This section looks for the strain along [11-20] under uniaxial stress that gives Ag2O (CdI2 type) a uniaxial stress of 0.43 GPa, allowing a tolerance of 0.09 GPa. The calculations were carried out with PBE in the unnamed code. It should be said that runs could only be carried out at -2, -1, +1 and +2 %, and no intermediate settings were considered.

I started at −1 %, which gives −0.48 GPa. It is known that more stretching needs more tensile stress. As the result up to this point was too low, this pointed towards +1 %, which gave 0.43 GPa. The run at +1 % gives 0.43 GPa, close enough to 0.43 GPa, and the search stopped here after two runs.